Target: a volume per atom of 10.688 Å³ for Zr3HfO8 (Pmm2), within 0.020 Å³. Setting varied: biaxial strain in the (001) plane. Method: PBEsol in VASP 6.6.1. For this question, the choice is limited to -3, -2, -1 and 0 %, since those are the only settings at which runs are possible.

We start at 0 %. This gives 11.021 Å³. The current value is too high, and stretching a crystal usually gives it more volume. This points to −1 % as the next setting. The run gives 10.851 Å³. Fitting a straight line to the last two runs gives about −2.0 %. The nearest available setting, −2 %, yields 10.686 Å³. This is acceptably close to the target of 10.688 Å³, so the search is complete.